The target is a longitudinal speed of sound of 5.764 km/s with a tolerance of 0.100 km/s, among 10 crystals with the rock-salt structure. Calculations use PBE in VASP 6.6.1, one candidate at a time.

Each candidate's mean nearest-neighbour distance is already available from earlier calculations, as shown here.

```
candidate	mean nearest-neighbour distance (Å)
BaS	3.228
MgS	2.612
WC	2.192
ZrAs	2.735
ScS	2.611
LaBi	3.328
GeTe	3.007
SnSb	3.094
MgTe	2.986
NaBr	3.018
```

Earlier calculations on crystals with the rock-salt structure show mean nearest-neighbour distances and longitudinal speeds of sound mostly moving in opposite directions: a larger mean nearest-neighbour distance tends to come with a lower longitudinal speed of sound. The search relies on this.

For NaBr, the first candidate, the calculated longitudinal speed of sound is 3.343 km/s. The last result is below the target, so MgS follows, whose mean nearest-neighbour distance of 2.612 Å is smaller. It yields 7.415 km/s. A straight line through the two latest results reaches the target at a mean nearest-neighbour distance near 2.777 Å. ZrAs has the closest mean nearest-neighbour distance of the remaining crystals, 2.735 Å, and yields 5.454 km/s. The search ends without a match. Based on the results so far and the rule guiding the search, the wanted crystal should have a mean nearest-neighbour distance between 2.612 Å and 2.735 Å, but none of the untried candidates falls in that range. The closest result was that of ZrAs, at 5.454 km/s.